# Finding a given ionisation energy among films with (010) faces

Which of 15 films with (010) faces has an ionisation energy of 5.118 eV within 0.100 eV? Candidates calculated in turn with PBE using CP2K 2026.2. Input structures: relaxed with PBEsol.

From earlier calculations, band gap is already available for each candidate:

| candidate | crystal structure | film | band gap (eV) |
|---|---|---|---|
| LuTaO4(010) | P2/c | 16.2 Å | 4.1 |
| AlGa2As3(010) | Imm2 | 12.1 Å | 0.9 |
| Al2In3SbP4(010) | Cm | 8.2 Å | 1.3 |
| MnCd2S3(010) | Imm2 | 12.1 Å | 0.8 |
| GeSnN2(010) | Ima2 | 11.5 Å | 0.7 |
| Si3Sn(010) | Fmm2 | 9.6 Å, H-capped | 0.8 |
| ScGe2SbTe5(010) | Cm | 11.9 Å | 0.8 |
| SiGeO4(010) | P2_1/c | 4.3 Å | 3.2 |
| GaBSO2(010) | Ima2 | 9.0 Å | 1.1 |
| Y2Sc3N5(010) | Immm | 4.7 Å | 0.5 |
| CuAgS(010) | Cmcm | 13.5 Å | 0.3 |
| AlGaInN3(010) | Cm | 8.1 Å | 1.1 |
| Y2HfGeO7(010) | Cm | 9.3 Å | 3.7 |
| AlGa2N3(010) | Imm2 | 14.2 Å | 2.1 |
| GaCuTeSe(010) | Cc | 8.2 Å | 1.0 |

Guide for the search: in earlier results for films with (010) faces, ionisation energy mostly rises with band gap, a larger band gap going with a higher ionisation energy.

The first candidate, Si3Sn(010), gives 4.542 eV.

To bring the result up, Al2In3SbP4(010) is calculated next, with a larger band gap of 1.3 eV. It gives 5.354 eV.

Too high, so the search moves to a smaller band gap. GaBSO2(010), with 1.1 eV, gives 6.245 eV.

Away from the target with GaBSO2(010), contrary to what band gap suggested. Continuing the search. With the result too high, the search moves to AlGa2As3(010), whose band gap is 0.9 eV, a smaller value. It yields 5.064 eV.

Accepted as the crystal looked for. Total: four runs.